We ask which of 9 crystals of two elements has an elastic constant C11 of 45.3 GPa, within 10.0 GPa. We compute the elastic constant C11 for one candidate at a time with PET-OMAD-S in UPET.

For each candidate, the volume per atom is known from previous calculations. These values are shown below.

```
candidate	volume per atom (Å³)
GaSb (zinc blende)	28.51
LiBr (rock salt)	19.80
FeSi (P2_13)	10.66
CuS2 (Pa-3)	15.48
RbCl (CsCl type)	29.36
AlRh (CsCl type)	13.10
Rh5Mo (P-62m)	13.66
PdSe (rock salt)	17.49
Ag5Pt3 (R-3m)	15.82
```

Previous results on crystals of two elements indicate that the elastic constant C11 is mostly lower where the volume per atom is larger. The search relies on this trend. Our first candidate, AlRh, yields 299.4 GPa. The result is too high. We therefore pick a crystal with a larger volume per atom: GaSb, at 28.51 Å³. It gives 70.7 GPa. Since the value is above the target, we try RbCl, with a larger volume per atom of 29.36 Å³. This gives 43.3 GPa. It matches 45.3 GPa within the tolerance. The search ends after three runs.